**Looking through crystals of space group Cm for a target linear thermal expansion coefficient at 300 K**

The goal here is to find, among 9 crystals of space group Cm, a crystal with a linear thermal expansion coefficient at 300 K of 3.86 ×10⁻⁶/K, within 0.08 ×10⁻⁶/K. Each candidate is calculated separately with r2SCAN in VASP.

Earlier calculations give the formation energy for every candidate, as shown in the following table.

| candidate | formation energy (eV/atom) |
|---|---|
| Al3SbAsP | -0.4907 |
| Ga3InN4 | -0.4869 |
| Ga3AlN4 | -0.9282 |
| Ga3SbAsP | -0.3679 |
| In3SbAsP | -0.3121 |
| GaIn3N4 | -0.2321 |
| GaAlN2 | -1.1796 |
| B3SbAsP | -0.0277 |
| GaAl3N4 | -1.4358 |

The choice of candidate is guided by earlier results for crystals of space group Cm, in which a higher formation energy mostly came with a larger linear thermal expansion coefficient at 300 K.

1. We begin with GaAlN2. Its linear thermal expansion coefficient at 300 K comes out as 3.09 ×10⁻⁶/K.
2. The value falls short of the target, so we go to a higher formation energy. For Al3SbAsP (formation energy -0.4907 eV/atom), the result is 3.89 ×10⁻⁶/K.

That is close enough to 3.86 ×10⁻⁶/K, and the search among the crystals is complete.